The density of states near the Fermi level of crystals that contain tungsten and the search for a specified value

This search examines 16 crystals that contain tungsten for a density of states near the Fermi level of 0.711 states/eV per atom, with a tolerance of 0.030 states/eV per atom. Each candidate is calculated individually with LDA, using FLEUR. All structures were first relaxed using r2SCAN, and the present calculations were performed on these relaxed structures. The following table gives the known mean atomic mass for every candidate.

| candidate | structure | mean atomic mass (u) |
|---|---|---|
| TiW3 | C2/m | 150 |
| TiWN | Cm | 82 |
| VWCO | R3m | 66 |
| V3Ga2WC2 | P3m1 | 63 |
| NbWC | P4/nmm | 96 |
| WSe3 | ReO3 type | 105 |
| WSiC2 | P3m1 | 59 |
| TiWO4 | I-4m2 | 49 |
| WAs2 | C2/m | 111 |
| TaRu6W | P4/mmm | 121 |
| WSi2C3 | P3m1 | 46 |
| TaCo6W | P4/mmm | 90 |
| VW2Si4Ge2 | C2/m | 75 |
| VWCN | R3m | 65 |
| Al3W2 | I4/mmm | 90 |
| Au7W | Fm-3m | 195 |

Earlier results for crystals that contain tungsten show that those with a higher mean atomic mass mostly have a higher density of states near the Fermi level. This guides the choice of candidates. The first calculation, for TiWO4, gives 0.318 states/eV per atom. This is too low, so a crystal with a higher mean atomic mass is taken next. The choice is WAs2, with a mean atomic mass of 111 u, and it gives 0.396 states/eV per atom. The value is below the target. A higher mean atomic mass is therefore sought, and TiW3 (150 u) is calculated next, giving 0.693 states/eV per atom. The search among the crystals is therefore complete, with this crystal meeting the target of 0.711 states/eV per atom.